# Matching a prescribed maximum zone-centre phonon frequency without LO shift within a set of crystals that contain indium

To find which of 10 crystals that contain indium reaches a maximum zone-centre phonon frequency without LO shift of 878 cm⁻¹ within 20 cm⁻¹, the candidates are calculated one by one with SevenNet-l3i5 in SevenNet 0.13.0. Values of the volume per atom, known from earlier calculations, are collected below for all candidates.

| candidate | volume per atom (Å³) |
|---|---|
| Mn2InB2 (Cmmm) | 10.73 |
| Zn2AlInO5 (P6_3/mmc) | 11.85 |
| AlInBi2 (R3m) | 37.13 |
| CsTi2InO6 (P4/mmm) | 12.51 |
| ZnIn2S4 (I-4) | 25.01 |
| Sr5AlIn4 (P4/mmm) | 33.09 |
| Li3InS2 (Cmme) | 26.05 |
| GaIn2AsN4 (I-4) | 14.38 |
| InPb2BiO6 (Fm-3m) | 15.26 |
| ScInO3 (cubic perovskite) | 13.46 |

Among crystals that contain indium, a larger volume per atom has mostly gone with a lower maximum zone-centre phonon frequency without LO shift in earlier results, and the choice of candidates follows this. For Li3InS2, the first candidate, the maximum zone-centre phonon frequency without LO shift comes out as 522 cm⁻¹. Too low a result points to a smaller volume per atom, and CsTi2InO6, at 12.51 Å³, is calculated next, yielding 775 cm⁻¹. Since the value is too low, a crystal with a smaller volume per atom is chosen next. This is Mn2InB2, with 10.73 Å³, and it gives 889 cm⁻¹. This crystal is therefore the one that was sought.